For SiGe (P-6m2), the biaxial strain in the (0001) plane is adjusted until the in-plane stress comes to -2.894 GPa, within 0.400 GPa. The in-plane stress is calculated with r2SCAN in the unnamed plane-wave code. Runs are available only at -1.6, -0.8, +0.8 and +1.6 %.

The search starts at +0.8 %. The result is 1.682 GPa. The last result was too high. The next setting was chosen on the side indicated by a known effect. That effect is that more stretching needs more tensile stress. With -1.6 %, the value is -3.705 GPa.

The runs at -1.6 % and +0.8 % lie on either side of the target. The next setting, -0.8 %, lies between them. The result is -1.796 GPa. The search ends without a match. The target of -2.894 GPa falls between the results for -1.6 % and -0.8 %. These are adjacent settings. Neither is within the tolerance. -1.6 % comes closest, at -3.705 GPa. Interpolating linearly gives about -1.26 %.